Finding the thickness of a film with (110) faces that gives RbBr (CsCl type) a chosen electron affinity

For RbBr (CsCl type), we search for the thickness of a film with (110) faces that gives an electron affinity of 0.966 eV within 0.004 eV. The calculations use PBE0@PBE in GPAW. A relaxation with PBEsol provides the crystal structures used here. The available settings are 8.6, 11.5, 14.4 and 17.3 Å, and no others.

We start at 11.5 Å and obtain 0.921 eV. This lies below the target, and a single run does not show which way to go, so we make a second run at 17.3 Å, which gives 0.881 eV. We reverse direction and run at 8.6 Å, since the last step leads away from the target. This yields 0.964 eV. The result meets the target within the tolerance, and the search stops after three runs.